Our task is to find the biaxial strain in the (001) plane at which ZrTi6N7 (C2/m) has a mean nearest-neighbour distance of 2.0271 Å, within 0.0006 Å. Calculations with GFN1-xTB, run in tblite 0.8.0, will answer it. The choice is restricted to -1.5, -0.75, 0, +0.75 and +1.5 %, since these are the only settings at which a run can be made.

The search opens with a run at 0 %, which gives 2.0351 Å.

The value is too high, but from one run we cannot tell the direction. So we try -1.5 %, which gives 2.0388 Å.

The result moved the wrong way, so the next run is at +1.5 %, in the opposite direction. It gives 2.0268 Å.

This is within the tolerance, and the search ends here after three runs.

To keep track of the procedure, the table below shows every run in turn, from the first to the last.

| strain (%) | mean nearest-neighbour distance (Å) |
|---|---|
| 0 | 2.0351 |
| -1.5 | 2.0388 |
| 1.5 | 2.0268 |